The question is which of 14 crystals that contain copper reaches a Fermi velocity of 2.71 ×10⁵ m/s, with a tolerance of 0.30 ×10⁵ m/s. PBEsol calculations in VASP 6.6.1 test one candidate at a time.

From earlier calculations, the volume per atom of every candidate is already known.

```
candidate          volume per atom (Å³)
CoNiCu2 (Cm)                      10.86
Ta2CuRu (P4mm)                    15.10
ZnCuTe2 (P3m1)                    25.97
LuYCuOs (F-43m)                   18.75
Cu2AgSn (P3m1)                    16.33
ZnCuPt2 (Heusler)                 13.52
TaCu (P4/mmm)                     14.55
AlCu2Pt (R-3m)                    13.26
InCu2Au (F-43m)                   15.30
InNi2Cu (P4/mmm)                  12.78
FeCu (WC type)                    11.20
CuO (zinc blende)                 11.06
TaCu2 (Immm)                      13.53
Cu3Bi (Fm-3m)                     15.62
```

Within crystals that contain copper, volume per atom and Fermi velocity mostly rise together in earlier results, with a larger volume per atom giving a higher Fermi velocity. This guides which candidate comes next. The search starts with InCu2Au, which gives 12.82 ×10⁵ m/s. That is too high, so a crystal with a smaller volume per atom comes next: CoNiCu2, with 10.86 Å³. It gives 2.60 ×10⁵ m/s. That meets the target: CoNiCu2, with 2.60 ×10⁵ m/s, found in two runs.